# Search over biaxial strain in the (0001) plane for a set band gap of PtSnS4 (P-3m1)

Question: at which biaxial strain in the (0001) plane does the band gap of PtSnS4 (P-3m1) reach 0.30 eV, within 0.01 eV? Calculations with LDA in PySCF 2.15.1 are used to find out. Geometries come from an earlier relaxation with PBE+D3(BJ). Calculations are limited to 0, +0.75, +1.5 and +2.25 %.

Run 1, at 0 %, yields 0.38 eV. First run used the outermost setting, and the value was too high. That leaves settings on one side only. Next: +0.75 %, which gives 0.30 eV. Result accepted: +0.75 % gives 0.30 eV, close enough to 0.30 eV, after two runs.